Finding the strain along [0001] under uniaxial stress at which ZrPtS4 (P3m1) reaches a given band gap

ZrPtS4 (P3m1): which strain along [0001] under uniaxial stress gives a band gap of 0.38 eV, to within 0.01 eV? Calculations with PBE+D3(BJ) in VASP 6.6.1 should answer this. The available settings are -0.8, 0, +0.8 and +1.6 %. No runs are possible between or beyond them.

Began at +0.8 % and got 0.43 eV. Too high so far, and one run does not show which way to move. Second run at -0.8 %: 0.34 eV.

The last two runs, joined by a straight line, meet the target at roughly -0.09 %. Using 0 %, the nearest available, gives 0.38 eV. That meets the target of 0.38 eV within tolerance. No further runs needed.

Summary of the runs above, earliest first.

| strain (%) | band gap (eV) |
|---|---|
| 0.8 | 0.43 |
| -0.8 | 0.34 |
| 0 | 0.38 |